The aim is to find the biaxial strain in the (0001) plane at which CsRe2BiO8 (P-3m1) has a density of states near the Fermi level of 0.43 states/eV per atom, to within 0.01 states/eV per atom. I use r2SCAN in VASP. I can run calculations only at the following settings: -3, -1.5, 0, +1.5 and +3 %.

I start at 0 % and obtain 0.48 states/eV per atom. That is too high, and one run does not show which way to go, so I try -1.5 %. It gives 0.45 states/eV per atom. From a straight line through the last two points, the target lies at roughly -2.5 %. I use -3 % and get 0.43 states/eV per atom. This meets the target within the tolerance, which ends the search after three runs.